Screening of crystals of space group P4mm that contain phosphorus by formation energy

Among 9 crystals of space group P4mm that contain phosphorus, a crystal with a formation energy of −1.001 eV/atom is sought, within a tolerance of 0.040 eV/atom. Each candidate is calculated in turn, with r2SCAN in VASP 6.6.1. For all candidates, the mean atomic mass is available in advance. The values are as follows.

| candidate | mean atomic mass (u) |
|---|---|
| KIn2PC | 62.34 |
| Ca2LaGeP | 64.53 |
| YCd2PC | 71.34 |
| BaMg2AsP | 58.37 |
| SrZn2AsP | 64.86 |
| Rb2Mg2SbP | 62.05 |
| BaHg2AsP | 128.88 |
| BaZn2AsP | 74.80 |
| BaSn2AsP | 96.13 |

Among crystals of space group P4mm that contain phosphorus, a higher mean atomic mass has in earlier results mostly gone with a higher formation energy, and the selection is made accordingly.

1. The search began with BaHg2AsP. Its formation energy came out as −0.359 eV/atom.
2. The result exceeds the target. The next candidate is therefore BaZn2AsP, whose mean atomic mass is lower at 74.80 u. Its result was −0.705 eV/atom.
3. The value lies above the target. The next calculation was for BaMg2AsP, which has a lower mean atomic mass (58.37 u), and the result was −1.051 eV/atom.
4. Drawing a straight line through the previous two results pointed to a mean atomic mass of about 60.74 u. Among those left, Rb2Mg2SbP (62.05 u) was closest. Its result was −0.725 eV/atom.

The search ends here without a match. On the results so far and the rule that guided the search, the wanted crystal should have a mean atomic mass between 58.37 u and 62.05 u, yet none of the untried candidates falls in that range. The closest result was that of BaMg2AsP, at −1.051 eV/atom.